**Screening crystals of space group R-3 that contain oxygen for a chosen band gap**

Task: among 12 crystals of space group R-3 that contain oxygen, find one whose band gap is 3.6 eV, within 0.2 eV. Candidates are computed one after another. We use PBEsol in the unnamed plane-wave code. The formation energy of every candidate is known from earlier calculations. It is shown below.

\begin{tabular}{lr}
\hline
candidate & formation energy (eV/atom) \\
\hline
Ca2ScBiO6 & -2.50 \\
Ba2LaSbO6 & -2.69 \\
CaTiO3 & -3.21 \\
Na2TaNbO6 & -2.63 \\
Ca2LaRuO6 & -2.43 \\
Li2NbSbO6 & -2.16 \\
Sc2O3 & -3.55 \\
Ba2ScBiO6 & -2.52 \\
Sr2ScBiO6 & -2.52 \\
La2CdSiO6 & -2.82 \\
La2MnCoO6 & -2.54 \\
WTeO6 & -1.52 \\
\hline
\end{tabular}

For crystals of space group R-3 that contain oxygen, formation energies and band gaps mostly move in opposite directions in earlier results. So a higher formation energy points to a smaller band gap. The choice follows this rule. La2MnCoO6 is calculated first. Its band gap is 0.0 eV. This is too low. So a crystal with a lower formation energy comes next. That is Sc2O3, with a formation energy of -3.55 eV/atom. It gives 4.1 eV. The linear estimate from the last two results is a formation energy of about -3.43 eV/atom. The closest remaining candidate is CaTiO3, with -3.21 eV/atom. Its result is 3.7 eV. The result meets 3.6 eV. So this crystal is the answer.